Band gap of Si2Ge3SnN8 (Pm) as a function of strain along [100] under uniaxial stress

Search over strain along [100] under uniaxial stress for Si2Ge3SnN8 (Pm). Goal: band gap = 3.512 eV within 0.010 eV. Runs: HSE06@PBE, GPAW. Geometry from a prior relaxation with PBEsol. Runs are available only at 0, +0.8, +1.6 and +2.4 %.

First run at +0.8 % gives 3.601 eV.

Too high. One run does not show the direction, so a second run at +2.4 %: 3.471 eV.

A line through the last two results gives about +1.90 %. Nearest setting is +1.6 %, result 3.542 eV.

The two neighbouring settings +1.6 % and +2.4 % bracket the target of 3.512 eV, yet both results are outside the tolerance, so the search stops here. Nearest result: 3.542 eV, for +1.6 %. Linear estimate of where the target would be reached: +1.94 %.